# The band gap of crystals that contain gallium: picking a crystal that meets a target

Let us find, among 11 crystals that contain gallium, one whose band gap is 0.26 eV within 0.04 eV. We calculate the candidates one by one with LDA in GPAW 26.7.0. Before these calculations, the crystal structures had been relaxed with r2SCAN. The candidates and their known mean atomic mass are as follows.

<table>
<tr><th>candidate</th><th>structure</th><th>mean atomic mass (u)</th></tr>
<tr><td>Al2GaInSb4</td><td>P-42m</td><td>91</td></tr>
<tr><td>GaPt6Pb</td><td>P4/mmm</td><td>181</td></tr>
<tr><td>Al4Ga2AsP5</td><td>Cm</td><td>40</td></tr>
<tr><td>GaInTe3</td><td>P6_3/mmc</td><td>113</td></tr>
<tr><td>GaInAsN</td><td>Pm</td><td>68</td></tr>
<tr><td>Ga3InN4</td><td>P3m1</td><td>48</td></tr>
<tr><td>GaIn2AsP2</td><td>Cc</td><td>73</td></tr>
<tr><td>Ga3InP4</td><td>P-43m</td><td>56</td></tr>
<tr><td>Ga2In2SbAsP2</td><td>Cm</td><td>78</td></tr>
<tr><td>GaInSb2</td><td>P3m1</td><td>107</td></tr>
<tr><td>Ga6SbAs2P3</td><td>Pm</td><td>65</td></tr>
</table>

Earlier results for crystals that contain gallium show that those with a higher mean atomic mass mostly have a smaller band gap. We use this to guide the choice.

As a first try we take Ga3InP4. The calculated band gap is 1.10 eV.

Since the result exceeds the target, the next candidate has a higher mean atomic mass. This is GaInTe3 (113 u), which gives 0.00 eV.

A straight line through the last two results puts the target at a mean atomic mass of about 100 u. Of the remaining candidates, GaInSb2 comes nearest (107 u), and it gives 0.00 eV.

This is too low, so a crystal with a lower mean atomic mass is chosen next: Al2GaInSb4, with a mean atomic mass of 91 u. It gives 0.27 eV.

That matches the target of 0.26 eV, so the search ends with this crystal.